We look for the pressure that brings the density of V2O5 (Pmmn) to 3.377 g/cm³, allowing a deviation of 0.006 g/cm³. Each run uses PET-OMat-S+D3(BJ) in UPET 0.3.1. Keep in mind that the crystal can be computed at 0, 0.5, 1 and 2 GPa only.

The first run, at 1 GPa, gives 3.396 g/cm³.

The value so far is too high. Since pressure raises the density, the next setting to try is 0 GPa, which gives 3.330 g/cm³.

From a straight line through the two latest points, the target should be near 0.71 GPa. At 0.5 GPa, the nearest possible setting, we get 3.366 g/cm³.

The settings 0.5 GPa and 1 GPa are neighbours, and the target of 3.377 g/cm³ lies between their results, but neither result is within the tolerance. The closer of the two is 0.5 GPa, with 3.366 g/cm³. A straight line between the two results reaches the target at about 0.68 GPa.